Target: a density of 4.286 g/cm³ for Mg2GeO4 (spinel), within 0.008 g/cm³. Parameter: biaxial strain in the (110) plane. Method: rigid-ion Morse in LAMMPS 22 Jul 2025. Only the settings -1, 0, +1 and +2 % can be run.

The first run, at 0 %, gives 4.238 g/cm³. The last value is too low. Because stretching a crystal usually lowers its density, the search moves to −1 %. The result there is 4.291 g/cm³. This is within the tolerance, and the search ends. By interpolation between the calculated points, exactly 4.286 g/cm³ corresponds to roughly −0.91 %.